The question is which of 12 crystals that contain silicon has a minimum direct gap of 1.6 eV, within 0.2 eV. We calculate the minimum direct gap for one candidate at a time, with PBEsol in SIESTA 5.4.2. All structures come from a preceding relaxation carried out with PBE. The table below lists the mean atomic mass of each candidate, which is already known.

```json
[
  {"candidate": "TiSi2O6", "structure": "C222", "mean atomic mass (u)": 22.2},
  {"candidate": "SiGe", "structure": "R-3m", "mean atomic mass (u)": 50.4},
  {"candidate": "Si6SnC7", "structure": "R3m", "mean atomic mass (u)": 26.5},
  {"candidate": "HfSi3O8", "structure": "Cmmm", "mean atomic mass (u)": 32.6},
  {"candidate": "Si2N2O", "structure": "Cmc2_1", "mean atomic mass (u)": 20.0},
  {"candidate": "Mg2SiGeO6", "structure": "R3", "mean atomic mass (u)": 24.5},
  {"candidate": "Ga2SiO5", "structure": "Pnma", "mean atomic mass (u)": 30.9},
  {"candidate": "Zr3SiO8", "structure": "P-4m2", "mean atomic mass (u)": 35.8},
  {"candidate": "SiGe", "structure": "Imm2", "mean atomic mass (u)": 50.4},
  {"candidate": "Ga2SiGeO7", "structure": "Cm", "mean atomic mass (u)": 32.0},
  {"candidate": "SiGeN2O", "structure": "Cm", "mean atomic mass (u)": 28.9},
  {"candidate": "SiSn3O8", "structure": "Pmmm", "mean atomic mass (u)": 42.7}
]
```

To guide the choice, we rely on a trend seen in earlier results for crystals that contain silicon: where the mean atomic mass is higher, the minimum direct gap is mostly smaller.

The first candidate is Ga2SiGeO7. Its minimum direct gap comes out as 2.3 eV. We are above the target and go to a higher mean atomic mass: the calculation for Zr3SiO8, with a mean atomic mass of 35.8 u, yields 1.5 eV. Hence this crystal is the one we set out to find, and the search ends.